This section finds the strain along [1-100] under uniaxial stress giving Nb2VN3 (R32) a volume per atom of 10.19 Å³, within 0.01 Å³, using r2SCAN calculations in VASP 6.6.1. No runs are provided outside the set 0, +0.8, +1.6 and +2.4 %.

The first run, at 0 %, gives 10.15 Å³.

The current value is too low. Since stretching a crystal usually gives it more volume, the next setting is +1.6 %, which gives 10.24 Å³.

A linear estimate based on the last two runs gives +0.71 %. The closest available setting is +0.8 %. It yields 10.19 Å³.

That lies within the tolerance, so no further runs are made.